### Matching a target band gap within crystals that contain selenium

Using HSE06 in VASP 6.6.1, I calculate the band gap of one candidate at a time, looking among 12 crystals that contain selenium for a value of 2.2 eV within 0.1 eV. The crystal structures were relaxed beforehand with PBEsol.

Known values of the mean atomic mass for the candidates:

| candidate | mean atomic mass (u) |
|---|---|
| Na4AgAu3Te2Se2 (Fmm2) | 100.32 |
| La2Se2O (Pnma) | 90.35 |
| Zn3CdSe4O12 (P-1) | 40.82 |
| MgCd2Se3 (I-4m2) | 81.01 |
| Pb3SeS2 (Immm) | 127.45 |
| Zn2TeSe (P3m1) | 84.33 |
| Ge4SnTe4Se (R3m) | 99.86 |
| Sn6SeS5 (Amm2) | 79.29 |
| SnPb2TeSe2 (Imm2) | 136.44 |
| BaPb3Se4 (Pm-3m) | 134.35 |
| Al2GaInSe6 (P1) | 71.23 |
| SnSe2 (Pbca) | 92.22 |

Guide for the choice: in earlier results for crystals that contain selenium, crystals with a higher mean atomic mass have mostly had a smaller band gap.

The first candidate is BaPb3Se4, and its band gap comes out as 1.1 eV. That is too low, so I turn to a crystal with a lower mean atomic mass: Na4AgAu3Te2Se2, at 100.32 u. It gives 0.3 eV. For Na4AgAu3Te2Se2, the value went the wrong way, which shows that the mean atomic mass is only part of the picture. Since the value falls short, I move to a lower mean atomic mass and choose Al2GaInSe6 (71.23 u). The result is 2.3 eV. That puts it within the tolerance of the target, so this is the crystal sought, found after three runs.